A surface energy of 2.1 J/m², within 0.1 J/m², is sought among 13 films that contain gallium. For this purpose, the candidates are calculated individually with UPET 0.3.1 at the PET-OMat-S+D3(BJ) level.

The following table lists the mean nearest-neighbour distance of the candidates as determined in earlier calculations.

\begin{tabular}{lrrr}
\hline
candidate & crystal structure & film & mean nearest-neighbour distance (Å) \\
\hline
GaAlP2(11-20) & R3m & 7.8 Å & 2.337 \\
Ga2AsP(11-20) & R3m & 8.0 Å & 2.373 \\
ScGaInN3(11-20) & P3m1 & 6.3 Å & 2.046 \\
Ga2In3As5(11-20) & R3m & 6.3 Å & 2.537 \\
GaInP2(100) & Pmn2\_1 & 6.0 Å & 2.396 \\
Ga6Sb2AsP3(100) & C2 & 12.3 Å & 2.419 \\
AlGa2In2P5(11-20) & R3m & 6.0 Å & 2.401 \\
Al2GaAs3(010) & Imm2 & 18.1 Å & 2.447 \\
Al2GaSbAs2(11-20) & P3m1 & 6.2 Å & 2.490 \\
GaN(110) & zinc blende & 11.1 Å & 1.924 \\
AlGaB2N4(010) & Cm & 4.2 Å & 1.575 \\
AlGa2SbAs2(100) & I-4m2 & 4.2 Å & 2.462 \\
Ga2BAs3(11-20) & P3m1 & 3.9 Å & 2.212 \\
\hline
\end{tabular}

Candidates were chosen with reference to earlier results for films that contain gallium, which show that a larger mean nearest-neighbour distance mostly goes with a lower surface energy.

A first calculation is performed for AlGa2In2P5(11-20) and yields a surface energy of 0.9 J/m².

With the result below the target, GaN(110) is selected next for its smaller mean nearest-neighbour distance of 1.924 Å. This yields 2.1 J/m².

This is within the tolerance of the target, 2.1 J/m², and this crystal is therefore identified as the one sought. The search ended after two runs.